The task is to determine the biaxial strain in the (001) plane at which the mean nearest-neighbour distance of Zn5TeSe3S (Imm2) reaches 2.443 Å, within 0.002 Å. This is addressed by calculations with PET-OMAD-S in UPET. Calculations are available only at the following settings: -1.5, 0, +1.5 and +3 %.

A first calculation at 0 % yields 2.434 Å. At this stage the result is too low. It is known that stretching a crystal usually moves its atoms apart. The search therefore moves to +1.5 %, where the value is 2.444 Å. This meets the tolerance, and the search is complete after two runs.